### Thickness of a film with (100) faces needed for a chosen surface energy in NbAs2 (C2/m)

At which thickness of a film with (100) faces does the surface energy of NbAs2 (C2/m) reach 1.272 J/m², within 0.020 J/m²? Calculations with PBEsol in VASP are used to find out. The available settings are limited to 4.1, 8.1, 12.2 and 16.3 Å.

The search opens with a run at 12.2 Å. The result is 1.655 J/m². Since the result is above the target and one run cannot show the way, the next run is at 8.1 Å. It comes out at 1.608 J/m². That moved in the right direction, though not far enough. Going on to 4.1 Å gives 1.262 J/m². This result is within tolerance, and the search is done.